### Finding the pressure that gives Ni3PtSi4 (Pm) the right volume per atom

The question is which pressure gives Ni3PtSi4 (Pm) a volume per atom of 12.437 Å³, within a tolerance of 0.030 Å³. Each step is a calculation with PET-OMat-S, carried out in UPET 0.3.1. Runs are available at 0, 2.5, 5 and 7.5 GPa and at no other settings.

A first calculation at 0 GPa yields 12.969 Å³. It is known that pressure lowers the volume per atom. Since the value found so far is too high, the search shifts accordingly to 2.5 GPa, where the result is 12.782 Å³. A straight line through the last two runs reaches the target at about 7.1 GPa. The nearest available setting is 7.5 GPa, which gives 12.452 Å³. That is within the tolerance, so the search ends there, after three runs.